### Finding the pressure at which ZnSnTe2 (R-3m) reaches a target lattice parameter a

Target: a lattice parameter a of 4.17 Å for ZnSnTe2 (R-3m), within 0.01 Å. Setting to vary: pressure. Each value is calculated with PBEsol in GPAW. Runs are possible only at 0, 1, 2, 3 and 4 GPa.

The first run is at 0 GPa. It gives 4.19 Å. So far the value is too high. Physics helps here: pressure usually shortens the lattice parameters. The next run therefore uses 2 GPa and gives 4.14 Å. The linear estimate from the last two runs is about 0.8 GPa. We take 1 GPa, the closest available setting. The result is 4.17 Å. This is within the tolerance. The search ends after three runs.